## Finding the biaxial strain in the (0001) plane at which SiO2 (P6_3/mmc) reaches a target in-plane stress

We look for the biaxial strain in the (0001) plane at which SiO2 (P6_3/mmc) has an in-plane stress of 3.89 GPa. A difference of 0.70 GPa is allowed. The runs use non-SCC DFTB in DFTB+. Only a fixed set of settings can be used. These are -2.4, -1.2, +1.2 and +2.4 %.

We start at +2.4 %. The result is 6.86 GPa.

With the value too high, and knowing that more stretching needs more tensile stress, we choose −1.2 %. This run gives −3.60 GPa.

The linear estimate from the last two runs is about +1.4 %. The closest setting we can use is +1.2 %. There the result is 3.49 GPa.

This meets the target. The search is over after three runs.

Each run is shown below, in the order in which it was made.

| strain (%) | in-plane stress (GPa) |
|---|---|
| 2.4 | 6.86 |
| −1.2 | −3.60 |
| 1.2 | 3.49 |